Task for SiC (R3m): tune the biaxial strain in the (0001) plane until the volume per atom hits 10.675 Å³, within 0.020 Å³. All runs use PET-OMat-S in UPET. The only settings we can calculate are -1, -0.5, 0, +0.5 and +1 %.

We begin with 0 %, which yields 10.490 Å³.
The current value is too low. Because stretching a crystal usually gives it more volume, the search continues with +1 % and gets 10.683 Å³.
This is within the tolerance, so the search stops here.
An interpolation between the runs puts an exact 10.675 Å³ near +0.959 %.